Which of these 10 crystals that contain molybdenum has a maximum zone-centre phonon frequency without LO shift of 605 cm⁻¹, within 20 cm⁻¹? I calculated the maximum zone-centre phonon frequency without LO shift with MACE-MPA-0 in MACE, one candidate at a time. The table below gives the volume per atom of each candidate, taken from earlier calculations.

| candidate | structure | volume per atom (Å³) |
|---|---|---|
| CrMoSiGe | P2_1 | 14.4 |
| ZrMoSi4 | F222 | 15.0 |
| ZrW2MoN2 | Amm2 | 13.3 |
| TaCo2Mo | Cmmm | 13.6 |
| TaMo2CN2 | Amm2 | 10.3 |
| ZrTi2MoSi4 | Pm | 15.3 |
| Ir3Mo7 | P3m1 | 15.2 |
| Mo3Sb2 | R-3m | 19.2 |
| Ca2FeMoBi4 | P-4m2 | 26.7 |
| TaMoB4 | Pmmm | 9.0 |

In earlier results for crystals that contain molybdenum, the maximum zone-centre phonon frequency without LO shift is mostly lower when the volume per atom is larger. This trend guides the choice. I began with ZrW2MoN2 and got 504 cm⁻¹. Since the result is below the target, I picked TaMo2CN2, with a smaller volume per atom of 10.3 Å³. Its result is 594 cm⁻¹. That matches the target of 605 cm⁻¹ within the tolerance, so this crystal is the one, found after two runs.